## Finding a chosen volume per atom among crystals of space group Amm2

Which of 9 crystals of space group Amm2 has a volume per atom of 25.262 Å³, within 0.500 Å³? The volume per atom is calculated for one candidate at a time. The calculations use HSE06 in VASP.

For each candidate, the mean atomic mass is known in advance. It is shown below.

```
candidate	mean atomic mass (u)
Ca8Bi3SbO2	78.67
ZnGeO3	37.20
Ca8Bi3AsO2	75.32
ZnSiO3	28.29
Al3BP4	26.96
B8SbAsP6	29.31
NbTlF8	44.93
AlIn3O4	54.43
Ca8Bi3PO2	72.18
```

Earlier results for crystals of space group Amm2 show a trend. Those with a higher mean atomic mass mostly have a larger volume per atom. This guides the choice.

First comes B8SbAsP6. Its result is 12.452 Å³.

That is too low. So the next crystal should have a higher mean atomic mass. The choice is Ca8Bi3AsO2, with a mean atomic mass of 75.32 u. It gives 25.835 Å³.

A linear estimate points to a mean atomic mass of roughly 73.35 u. Of the remaining crystals, Ca8Bi3PO2 is closest, with 72.18 u. The calculation gives 25.581 Å³.

This is the crystal we were looking for.